Which of 14 crystals of three elements has a density of 3.51 g/cm³, within 0.10 g/cm³? The density is calculated for one candidate at a time with PET-MAD-S 1.6+D3(BJ) in UPET.

As a guide, the mean atomic mass of each candidate, already known, is listed in the following table.

| candidate | structure | mean atomic mass (u) |
|---|---|---|
| Sn2AsP | R3m | 86 |
| SrHfO3 | R3m | 63 |
| In2SbP | P-4m2 | 96 |
| CsSnBr3 | cubic perovskite | 98 |
| Nb2Br7Cl | Cm | 78 |
| Mo2SeS3 | Pmn2_1 | 61 |
| Cs2GeF6 | Fm-3m | 50 |
| GeSnTe4 | I-4 | 117 |
| ZrHf2Se6 | P-31m | 102 |
| Ga2TeSe | P-6m2 | 87 |
| Cd7Se3S4 | R3m | 82 |
| ScAl2F9 | P4/mmm | 22 |
| NaLi2Sb | Heusler | 40 |
| AlBN2 | P-4m2 | 16 |

In earlier results for crystals of three elements, those with a higher mean atomic mass mostly also had a higher density. This trend is used to decide which candidate to try next. Candidate 1 is Cs2GeF6, giving 4.25 g/cm³. The value is too high. We move to a lower mean atomic mass and take NaLi2Sb (40 u), which gives 3.51 g/cm³. That is within the tolerance, so this is the crystal the search was meant to find.